Using GPAW 26.7.0 with PBEsol, we search for the biaxial strain in the (001) plane at which Si7SnC8 (Cm) has a band gap of 0.803 eV, to within 0.007 eV. Runs can be done at -1, -0.5, 0, +0.5 and +1 %, but not at any setting in between or beyond.

At 0 %, the first result is 0.860 eV. That is too high, and one run does not show which way to go, so a second run is made at −1 %. It gives 0.790 eV. Since the results at −1 % and 0 % bracket the target, we try −0.5 %, which lies between them, and get 0.826 eV. Between −1 % and −0.5 %, two neighbouring settings, the result crosses the target of 0.803 eV, yet neither result is close enough to count. The best we can offer is −1 %, which gives 0.790 eV. Linear interpolation places the target near −0.82 %.